How the lattice parameter a of Cs2AgBiF6 (Fm-3m) depends on share of Cs replaced by Rb: status of the search

My target is a lattice parameter a of 9.3303 Å for Cs2AgBiF6 (Fm-3m), with a tolerance of 0.0050 Å. I vary the share of Cs replaced by Rb and calculate each setting with r2SCAN in VASP 6.6.1. For this question I am limited to the settings 0, 25, 50, 75 and 100 %, and I cannot place runs between them.

I started at 50 %, which gives 9.3056 Å.

The value is below the target, and with a single point I cannot tell which way to move. I tried 75 % next and got 9.2745 Å.

Drawing a straight line through the last two results, I estimate the target at roughly 30 %. I ran the closest available setting, 25 %, and got 9.3275 Å.

This is within the tolerance, so I stopped the search after three runs.